**Determination of the biaxial strain in the (010) plane at which Ga4P3N (Cm) attains a specified volume per atom**

For Ga4P3N (Cm), the biaxial strain in the (010) plane is to be found at which the volume per atom equals 18.685 Å³ within 0.050 Å³. Runs are made with PBE in VASP. No settings other than -1.2, 0, +1.2 and +2.4 % are available for runs.

The search is begun at 0 %, where 18.405 Å³ is found. The current value being too low, the next setting is taken on the side indicated by the fact that stretching a crystal usually gives it more volume. At +1.2 %, 18.715 Å³ is found. The run at +1.2 % gives 18.715 Å³, which satisfies the target. In all, two runs were required. From interpolation between the runs, about +1.08 % is estimated for exactly 18.685 Å³.